We searched 15 crystals that contain gallium for one with a mean nearest-neighbour distance of 2.3959 Å, within 0.0400 Å, calculating the mean nearest-neighbour distance of each candidate in turn with rVV10 in VASP.

The mean atomic mass of each candidate was already known and is listed below.

```
candidate           mean atomic mass (u)
Ga2Sn2Te5 (P-3m1)                  112.8
BaCaGaRuO6 (F-43m)                  44.4
GaBSb2 (P-6m2)                      81.0
ScGaIn2O6 (P-6m2)                   44.0
AlGaIn2S4 (I-42m)                   56.8
V3Ga (Pm-3n)                        55.6
GaInSeS (P-6m2)                     73.9
ScGaGe2S5 (P3m1)                    46.7
Ga2Pb2Te5 (P-3m1)                  132.4
Ga2GeTe4 (R3m)                     103.2
Ga4GeTe7 (P-3m1)                   103.7
GaB2N3 (R32)                        22.2
TiGaCl6 (R3)                        41.3
AlGaIn2Se4 (I-42m)                  80.3
GaAlAs2 (P-4m2)                     61.6
```

Among crystals that contain gallium, earlier results indicated that the mean nearest-neighbour distance was mostly larger where the mean atomic mass was higher. The search was guided by this.

We started with ScGaGe2S5, which gave 2.5829 Å. The result was above the target, and we moved to a lower mean atomic mass with GaB2N3 (22.2 u), which gave 1.5465 Å. Drawing a straight line through the last two results gave a mean atomic mass of about 42.3 u for the target. We chose TiGaCl6, whose mean atomic mass of 41.3 u was nearest among those left, and obtained 2.4179 Å. This was the crystal we had been looking for, and the search ended there.